Among 10 crystals that contain zinc, one with a minimum direct gap of 1.669 eV (tolerance 0.070 eV) is sought. The minimum direct gap is calculated candidate by candidate using PW91 in Quantum ESPRESSO. The geometries come from an earlier relaxation with PBEsol.

Known values of mean atomic mass for the candidates are as follows.

```
candidate          mean atomic mass (u)
Zn7Se3S4 (R3m)                     58.8
Zn3Cd2S5 (R3m)                     58.1
Zn3PbS4 (P3m1)                     66.4
MgZn2S3 (P3m1)                     41.9
MgZnSe2 (P3m1)                     61.9
ZnIn2O4 (spinel)                   51.3
Zn8SeS7 (P3m1)                     51.7
TiZn2SnO6 (R3)                     39.3
LiNbZnO4 (P4_122)                  32.7
ZnAl2O4 (spinel)                   26.2
```

The choice is guided by earlier results for crystals that contain zinc: in these, the minimum direct gap is mostly smaller where the mean atomic mass is higher.

First, ZnAl2O4 is calculated: 4.096 eV. Since this lies above the target, the next candidate is Zn7Se3S4, with a higher mean atomic mass of 58.8 u. It gives 1.410 eV. A straight line through the last two results puts the target at a mean atomic mass of about 55.7 u. Of the candidates left, Zn3Cd2S5 comes nearest (58.1 u), and it gives 1.443 eV. The result falls short of the target, so a crystal with a lower mean atomic mass is needed. Zn8SeS7, with 51.7 u, gives 1.646 eV. This is the crystal being sought, so the search ends here.